**Screening of crystals of space group P-6m2 for density**

This memo describes a search among 10 crystals of space group P-6m2 for one with a density of 14.60 g/cm³, within 0.20 g/cm³. Candidates are calculated one by one with PBE in Quantum ESPRESSO 7.5. The table below lists the known mean atomic mass for each candidate.

```
candidate     mean atomic mass (u)
Sc2GaInSe6                      75
Na2AgSbO4                       42
Cs2Zn2Br3Cl3                    74
ZrIn2S2N2                       59
In3I2Br                        113
NbMo2CN2                        54
TaNbP2                          84
Li2NCl                          16
PtRu3                          125
Cu2BiSb                        114
```

Earlier results for crystals of space group P-6m2 show that those with a higher mean atomic mass mostly have a higher density. This guides the choice of the next candidate.

The first candidate is Cu2BiSb, whose density comes out as 9.15 g/cm³.

To raise the result, the next crystal has a higher mean atomic mass: PtRu3, at 125 u. Its calculation gives 14.54 g/cm³.

This is the crystal in question, and no further candidates are examined.